Finding a crystal with a given formation energy among crystals that contain barium

Among 15 crystals that contain barium, we look for one whose formation energy equals -2.869 eV/atom to within 0.070 eV/atom. The formation energy is calculated with MACE-MPA-0 in MACE 0.3.16, one candidate after another. Each candidate's volume per atom is already available from earlier calculations, and the table below sets these values out.

| candidate | volume per atom (Å³) |
|---|---|
| BaSr2Ti3O9 (Cmmm) | 12.54 |
| Ba2CeTiO6 (P4/mmm) | 15.35 |
| BaZrHfPbO6 (Pmmm) | 14.90 |
| Ba3SrCl4O2 (Cm) | 29.60 |
| BaPb5 (P6/mmm) | 33.88 |
| Ba2ZrNbO6 (P4/mmm) | 14.87 |
| BaZrSeO2 (P4/mmm) | 20.29 |
| Ba2HfNbO6 (P4/mmm) | 14.63 |
| Ba2CaNb3O9 (Cmmm) | 13.90 |
| BaRuSnPbO6 (I-4) | 13.79 |
| Ba3Ta2PbO9 (P6_3/mmc) | 17.35 |
| Ba2SrHfTi2O9 (Cmmm) | 13.44 |
| BaZr2PbO6 (I-42m) | 15.00 |
| BaPdO3 (P6_3/mmc) | 15.42 |
| BaHf2PbO6 (Pmm2) | 14.76 |

Within crystals that contain barium, earlier results show that a higher formation energy is mostly found together with a larger volume per atom, and we let this guide the choice.

Our first choice is Ba2HfNbO6, for which we obtain -3.204 eV/atom. As the last result is too low, we pick Ba3Ta2PbO9, whose volume per atom of 17.35 Å³ is larger, and find -2.847 eV/atom. The result lies close enough to the target of -2.869 eV/atom, and this crystal is therefore the one sought.